# Finding the share of Si replaced by Ge that gives Si3SnO8 (Pmmm) a chosen density

Which share of Si replaced by Ge gives Si3SnO8 (Pmmm) a density of 6.154 g/cm³, within 0.060 g/cm³? To find out, we calculate the density with MACE-MPA-0 in MACE at several settings. The choice is restricted to 0, 33.3, 66.7 and 100 %, since these are the only settings at which a run can be made.

The first run, at 0 %, gives 4.963 g/cm³. Starting at an end of the range gave a value that was too low. That leaves a single direction to search in, and the next choice is 66.7 %. It yields 5.788 g/cm³.

A straight line through the last two runs reaches the target at about 96 %. The nearest setting available is 100 %, which gives 6.134 g/cm³. That is close enough to the target of 6.154 g/cm³, so we stop.